I wanted to find the strain along [0001] under uniaxial stress at which ZnSiO3 (R32) had a density of 5.34 g/cm³, to within 0.01 g/cm³, and ran rigid-ion Morse calculations in LAMMPS to find it. The calculations could only be run at -3, -2, -1 and 0 %.

I started at 0 %, which gave 5.25 g/cm³. Since stretching a crystal usually lowers its density and the current value was too low, the next run went to −2 %. That run gave 5.31 g/cm³. From a linear estimate based on the last two runs, the target lay at about −3.0 %. I used −3 %, the nearest setting available, and got 5.34 g/cm³. Since that was close enough to 5.34 g/cm³, no further runs were needed.